This search goes through 14 crystals of four elements to find one with a Debye temperature of 366.72 K within 20.00 K. Candidates are calculated one by one using PET-OMat-S in UPET 0.3.1.

Here are the volumes per atom of the candidates, all from earlier calculations.

| candidate | structure | volume per atom (Å³) |
|---|---|---|
| HfVW2Si4 | Pmm2 | 15.332 |
| TaW3Si7Ge | Cm | 14.137 |
| GaInBiAs | R3m | 31.549 |
| Fe3CoNi4B4 | Amm2 | 8.774 |
| TiFe2PbO6 | R3 | 11.944 |
| Mn3Co2RuGe6 | Cmmm | 14.992 |
| HfTi2CN2 | I4/mmm | 10.687 |
| AlWCN | P3m1 | 11.937 |
| YSc2Al3N6 | C2/m | 10.993 |
| Ba2Mg4PbSb3 | P-4m2 | 31.014 |
| Y2ScAl2N5 | C2/m | 12.084 |
| CrMo3CN3 | Pm | 9.755 |
| HfTiMo2Si4 | Pm | 15.111 |
| FeCoNiCu | Pmn2_1 | 11.272 |

We can use a trend from earlier results here. For crystals of four elements, those with a larger volume per atom mostly have a lower Debye temperature.

The first candidate is CrMo3CN3, and its Debye temperature comes out as 720.41 K. Since the result is too high, the next candidate should have a larger volume per atom. We take Ba2Mg4PbSb3 (31.014 Å³) and get 161.94 K. The value is below the target, so we go to a smaller volume per atom. HfTiMo2Si4, with 15.111 Å³, gives 457.32 K. The value is above the target, so we go to a larger volume per atom. HfVW2Si4, with 15.332 Å³, gives 346.47 K. The search stops here with no hit. Judging from the results and the selection rule, the volume per atom of the wanted crystal should lie between 15.111 Å³ and 15.332 Å³, and no candidate left on the list has a volume per atom in that window. For reference, the nearest value came from HfVW2Si4: 346.47 K.